## Finding the right biaxial strain in the (001) plane for a target in-plane stress of Ta3WC4 (C2/m)

At what biaxial strain in the (001) plane is the in-plane stress of Ta3WC4 (C2/m) equal to −22.535 GPa, within 2.000 GPa? We settle this with PBE calculations in GPAW 26.7.0. Only the settings -3, -1.5, +1.5 and +3 % can actually be computed here.

We start at +1.5 % and get 9.883 GPa. So far the result is too high. We know that more stretching needs more tensile stress. That points us to −1.5 %, and this run gives −11.374 GPa. A straight line through the last two runs reaches the target at about −3.1 %. The nearest available setting is −3 %, and it gives −23.927 GPa. This lands close enough to −22.535 GPa, and we stop.